Screening crystals of space group P-3m1 by minimum direct gap

Which of these 13 crystals of space group P-3m1 has a minimum direct gap of 3.3 eV, within 0.1 eV? We find out by running SCAN in VASP on one candidate at a time.

The table below collects the formation energy of each candidate, as earlier calculations give it.

```
candidate  formation energy (eV/atom)
Rb2PtF6                        −2.421
LaLuAl2O6                      −3.490
Li2GaRhO4                      −1.676
K2PtF6                         −2.412
BaHfP2O8                       −3.197
CsAu3S2                        −0.615
Na2PtF6                        −2.262
Li2AlRhO4                      −2.055
CsInMo2O8                      −2.193
Sr2CaTe3                       −1.917
CsAu3Te2                       −0.492
LaScAl2O6                      −3.467
CsMo2BiO8                      −2.044
```

For crystals of space group P-3m1, earlier results tell us something useful: when the formation energy is higher, the minimum direct gap is mostly smaller. So we let the formation energy steer the search. The first candidate is CsAu3Te2, which gives 2.3 eV. That lands too low. We choose Li2GaRhO4, which has a lower formation energy of −1.676 eV/atom, and get 1.4 eV. With Li2GaRhO4, we move further from the target instead of closer. So formation energy doesn't decide everything, and we go on. Since we're below the target, we try BaHfP2O8, with its lower formation energy of −3.197 eV/atom. It gives 5.2 eV. A straight line through the last two results puts the target at a formation energy of about −2.436 eV/atom. Of the crystals left, Rb2PtF6 comes nearest, at −2.421 eV/atom, and gives 3.3 eV. Rb2PtF6 gives 3.3 eV, which meets the target of 3.3 eV after four runs.